Which strain along [001] under uniaxial stress gives Si5Ge3Sn2 (Cm) a volume per atom of 23.493 Å³, within 0.020 Å³? Runs with r2SCAN in VASP 6.6.1 settle this. Calculations can only be run at the following settings: -1.5, -0.75, 0, +0.75 and +1.5 %.

Run 1 at +1.5 %: 23.614 Å³.
At present the value is too high. It is known that stretching a crystal usually gives it more volume, so the search moves to 0 %. This gives 23.378 Å³.
A linear estimate from the last two runs puts the target near +0.73 %. We take the closest setting, +0.75 %, and obtain 23.494 Å³.
That is close enough to the target, so we stop here.